## Setting the pressure to match a wanted density for NiCu (R-3m)

We want to find the pressure at which NiCu (R-3m) has a density of 9.62 g/cm³, give or take 0.01 g/cm³. The runs use PBEsol in SIESTA. The settings available for a run are 0, 2, 4 and 6 GPa, and nothing in between.

We start at 0 GPa and get 9.45 g/cm³. So far the value is too low, and pressure raises the density. That points to 2 GPa as the next setting, and it gives 9.54 g/cm³. A linear estimate from the last two runs suggests 3.8 GPa. The nearest setting on offer is 4 GPa, and it gives 9.61 g/cm³. The result falls within the tolerance, which completes the search.

The runs described above are collected below in the order they were made.

| pressure (GPa) | density (g/cm³) |
|---|---|
| 0 | 9.45 |
| 2 | 9.54 |
| 4 | 9.61 |